For Sr2BBrN2 (R-3m), the task is to find the biaxial strain in the (0001) plane at which the electronic permittivity comes to 3.756, give or take 0.007. The runs were done with PBEsol in VASP. Keep in mind that we can only run the calculations at -3, -2, -1 and 0 %, so the answer has to be one of those settings.

Starting at −2 %, the value is 3.740. That is too low, and one run alone does not tell which way to go, so the second run is at 0 %. It gives 3.687.

If the value changed linearly, the target would be reached near −2.6 %. So the next run is at −3 %, the nearest setting available, giving 3.773. The search ends without a match. The target of 3.756 falls between the results for the neighbouring settings −3 % and −2 %, and both miss it by more than the tolerance. −2 % comes closest, with 3.740. Interpolating linearly, the target would be reached at roughly −2.5 %.